Runs with rVV10 in VASP were made to find the biaxial strain in the (001) plane at which Na2S (antifluorite) had an in-plane stress of −0.634 GPa, within 0.100 GPa. Calculations could be carried out only at -2, -1, +1 and +2 %.

The first run, at −2 %, gave −1.296 GPa.

The current value was too low, and more stretching needs more tensile stress. Accordingly, +1 % was chosen as the next setting. Its run gave 0.616 GPa.

From the last two runs, a linear estimate placed the target near −1.0 %. The nearest available setting, −1 %, gave −0.633 GPa.

With the result within the tolerance around the target of −0.634 GPa, the search was complete after three runs.

The runs are tabulated below in the order in which they were performed.

<table>
<tr><th>strain (%)</th><th>in-plane stress (GPa)</th></tr>
<tr><td>−2</td><td>−1.296</td></tr>
<tr><td>1</td><td>0.616</td></tr>
<tr><td>−1</td><td>−0.633</td></tr>
</table>